Which of 10 crystals of space group P-42m that contain phosphorus has a density of 5.0 g/cm³ within 0.1 g/cm³? To answer this, the density was calculated candidate by candidate using LDA in CP2K 2026.2. The mean atomic mass of each candidate, known beforehand, is listed below.

```
candidate,mean atomic mass (u)
B4SbAs2P,43.23
Ga4SbAsP2,67.19
In4AsPN2,74.15
AlGa2InP4,50.64
Al4SbAsP2,45.82
In4SbAs2P,95.23
Ga2In2Sb3P,95.67
AlGaIn2P4,56.28
Ga4SbAs2P,72.68
In4SbAsP2,89.74
```

For crystals of space group P-42m that contain phosphorus, earlier results indicate that the density tends to be higher when the mean atomic mass is higher. This was used to select the next candidate. The search starts with In4SbAs2P, which gives 5.6 g/cm³. Too high. Moving to a lower mean atomic mass, the next candidate is In4AsPN2 (74.15 u), which yields 6.1 g/cm³. Against the rule of thumb, In4AsPN2 lies further from the target. Other factors than the mean atomic mass evidently matter. The search continues. To lower the result, a candidate with a lower mean atomic mass was selected: Al4SbAsP2, with 45.82 u. It gives 3.4 g/cm³. A straight line through the last two results puts the target at a mean atomic mass of about 62.61 u. Of the remaining candidates, Ga4SbAsP2 (67.19 u) comes nearest and gives 5.0 g/cm³. For Ga4SbAsP2, the calculated value of 5.0 g/cm³ meets the target, and the search ends after four runs.